**Determination of the biaxial strain in the (001) plane that gives Al2GaInN4 (Pm) a prescribed volume per atom**

For Al2GaInN4 (Pm), the biaxial strain in the (001) plane is sought at which the volume per atom equals 12.30 Å³, within 0.02 Å³. Calculations with PBE, carried out in VASP, provide the answer. Only the settings -1, 0, +1 and +2 % are accessible to calculation.

A first calculation at 0 % yields 12.15 Å³. The next run uses +2 % and gives 12.48 Å³. This setting was chosen because the value so far was too low, and stretching a crystal usually gives it more volume. A linear estimate from the last two results places the target near +0.9 %. The run is therefore made at +1 %, the closest setting available, and yields 12.31 Å³. This value lies within the tolerance, so no further runs are needed.